Among 11 films that contain vanadium, we look for one whose density of states near the Fermi level is 0.65 states/eV per atom, to within 0.03 states/eV per atom. Each candidate is calculated in turn with PBEsol, using the unnamed code. Previous calculations provide the mean nearest-neighbour distance for all candidates. They are shown in the table that follows.

\begin{tabular}{lrrr}
\hline
candidate & crystal structure & film & mean nearest-neighbour distance (Å) \\
\hline
Hf2V2CN3(010) & C2/m & 7.7 Å & 2.005 \\
VCo2Sn(110) & Heusler & 4.2 Å & 2.336 \\
V2C(11-20) & CdI2 type & 5.7 Å & 1.951 \\
TiV3Al2C2(11-20) & P3m1 & 5.8 Å & 2.123 \\
V6Mo(11-20) & R-3 & 16.7 Å & 2.491 \\
V8Au(100) & I4/mmm & 8.9 Å & 2.484 \\
Ta3V13Pt2(101) & – & 11 Å, Ta at the surface & 2.521 \\
ZrVP(001) & Pnma & 7.8 Å & 2.476 \\
VAlCo2(110) & Heusler & 8.0 Å & 2.357 \\
ZrV2CN2(11-20) & P3m1 & 6.1 Å & 1.948 \\
TaNbVWO8(010) & Imm2 & 10.2 Å & 1.918 \\
\hline
\end{tabular}

For films that contain vanadium, previous results indicate that the mean nearest-neighbour distance and the density of states near the Fermi level tend to rise together, those with a larger mean nearest-neighbour distance mostly having a higher density of states near the Fermi level. We use this to pick candidates. Starting with ZrVP(001), we find a density of states near the Fermi level of 0.83 states/eV per atom. The result lies above the target. We therefore turn to a crystal with a smaller mean nearest-neighbour distance, namely VCo2Sn(110) (2.336 Å), and obtain 1.30 states/eV per atom. With VCo2Sn(110) the value moved the wrong way. The mean nearest-neighbour distance guides the search, but it does not decide everything, and we carry on. Since the value is too high, the next candidate is ZrV2CN2(11-20), with a smaller mean nearest-neighbour distance of 1.948 Å. Its result is 0.51 states/eV per atom. The two latest results, taken on a straight line, point to a mean nearest-neighbour distance of roughly 2.017 Å. We choose Hf2V2CN3(010), whose mean nearest-neighbour distance of 2.005 Å is the nearest remaining, and obtain 0.65 states/eV per atom. This crystal is therefore the one we were looking for.